Exercise: at which pressure does the elastic constant C12 of LiCoO2 (R-3m) reach 163.0 GPa, within 2.0 GPa? Calculations with PBEsol in VASP answer this. We may compute the crystal at 0, 5, 10 and 15 GPa and at no other setting.

Run 1, at 0 GPa, gives 113.9 GPa. Result of the first run: too low, at the end of the range. Hence the search continues on the one remaining side, with 10 GPa, which gives 147.1 GPa. A straight line through the last two runs reaches the target at about 14.8 GPa. The nearest available setting is 15 GPa, which gives 163.4 GPa. This lies within the tolerance, so the search ends after three runs.